**Pressure needed for a given lattice parameter b in GaCu6Sb (Pmm2)**

Goal: find the pressure at which the lattice parameter b of GaCu6Sb (Pmm2) reaches 5.443 Å, within 0.020 Å. Calculations with r2SCAN in VASP 6.6.1. Only 0, 5, 10 and 15 GPa are open for calculation.

Starting at 15 GPa: 5.270 Å. As pressure usually shortens the lattice parameters, a value that is too low calls for a step toward 10 GPa. That run gives 5.329 Å. Drawing a line through the last two results gives about 0.3 GPa. At 0 GPa the result is 5.488 Å. Straight-line estimate: 2.8 GPa. Next run at 5 GPa, the nearest available, returns 5.401 Å. No setting meets the target. 0 GPa and 5 GPa are neighbours, and 5.443 Å lies between their results, but neither result is within tolerance. The closest is 5 GPa at 5.401 Å. A straight line between the two results reaches 5.443 Å at about 2.6 GPa.